## Choosing the share of Nb replaced by V that gives TaNb5N6 (P-62m) a wanted mean nearest-neighbour distance

The question here is at which share of Nb replaced by V the mean nearest-neighbour distance of TaNb5N6 (P-62m) reaches 2.04 Å, within 0.01 Å, and we answer it with PET-OMAD-S calculations in UPET. We're limited here, because the only settings available for a run are 0, 20, 60, 80 and 100 %.

Our opening run at 60 % yields 2.09 Å.

We're too high, and we need a second point to see the trend, so we run at 100 %. The result is 2.04 Å. This lands close enough to 2.04 Å, so we are done after two runs.